At which biaxial strain in the (010) plane does the density of Zn2CdHg2S5 (Imm2) reach 5.69 g/cm³, within 0.01 g/cm³? Calculations with r2SCAN in VASP 6.6.1 answer this. Runs are possible only at -1.5, -0.75, 0, +0.75 and +1.5 %.

First run: at 0 %, the value is 5.78 g/cm³.

So far the result is too high. Since stretching a crystal usually lowers its density, the next run uses +1.5 %. The result is 5.69 g/cm³. The result lies within the tolerance. No further runs are needed.